For B2PN (P3m1), the shear strain between [11-20] and [1-100] is varied until the band gap reaches 1.04 eV within 0.03 eV. All runs use GFN1-xTB in tblite. Calculations can be performed at 0, +1.8, +3.6 and +5.4 % only.

The initial run is made at 0 % and gives 1.18 eV. With the first run at an end of the range and its value too high, only one direction is left to explore. The workflow continues with +1.8 %: 1.04 eV. The target of 1.04 eV is met within the tolerance after two runs.